# Search over biaxial strain in the (100) plane for a target volume per atom of Si10GeSn5 (P2)

Calculations with LDA in SIESTA are used to find the biaxial strain in the (100) plane at which the volume per atom of Si10GeSn5 (P2) comes to 24.548 Å³, within 0.040 Å³. The runs are limited to -1, 0, +1 and +2 %, and no other settings can be calculated.

A first run was made at 0 %, giving 24.031 Å³.

Because stretching a crystal usually gives it more volume, a value that is too low indicates on which side the next setting should lie. The run is therefore made with +2 %. It gives 24.559 Å³.

The result lies within the tolerance of the target, and no further runs are made. In total, two runs were required.